The target was a volume per atom of 26.58 Å³ for BaSrCd4As4 (P-3m1), within 0.05 Å³, reached by varying the pressure. The calculations used r2SCAN in VASP. Runs were possible only at 0, 0.5, 1 and 2 GPa.

Run 1 was made at 0 GPa and gave 26.85 Å³.

It is known that pressure lowers the volume per atom. Because the current value was too high, 0.5 GPa was chosen next. It gave 26.59 Å³.

This was close enough to 26.58 Å³ to end the search. In total it took two runs.